Among 14 crystals of space group P-4m2, we calculate the volume per atom of one candidate at a time with LDA in SIESTA, looking for one within 0.800 Å³ of 28.797 Å³.

Here is the known mean atomic mass for each candidate:

| candidate | mean atomic mass (u) |
|---|---|
| KBaInP2 | 70.64 |
| ZrGe3O8 | 36.43 |
| Al2Ni2CuPt | 71.66 |
| CdPbS2 | 95.93 |
| GeC3 | 27.17 |
| In4Sb3N | 104.82 |
| LiCuPbN2 | 61.14 |
| InCuSe2 | 84.08 |
| Zr2Mn3Fe3N2 | 54.28 |
| GeSiC2 | 31.18 |
| Pb2SO | 115.61 |
| GaAlP2 | 39.66 |
| ScAlN2 | 24.99 |
| Ga4Sb3N | 82.27 |

For crystals of space group P-4m2, earlier results show that mean atomic mass and volume per atom tend to rise together: a higher mean atomic mass mostly means a larger volume per atom. We use this to pick the next candidate.

Our first calculation, for ZrGe3O8, gives 9.899 Å³. That falls short of the target, which points to a higher mean atomic mass. The choice is In4Sb3N, with a mean atomic mass of 104.82 u, and it comes out at 28.116 Å³. That matches the target of 28.797 Å³, so this crystal is the one the search was after.